Target: a density of 6.53 g/cm³ for Ti2NbN3 (Immm), within 0.02 g/cm³. Variable: biaxial strain in the (100) plane. Method: PBE in VASP. The calculations can be done at -2, -1, 0, +1 and +2 % and at no other setting.

First run: 0 %, giving 6.38 g/cm³. Because stretching a crystal usually lowers its density and the current value is too low, the next setting to try is -1 %. This yields 6.46 g/cm³. The last two runs define a straight line. It hits the target near -1.9 %. The run at -2 %, the nearest setting, gives 6.54 g/cm³. That meets the tolerance, and the search stops after three runs.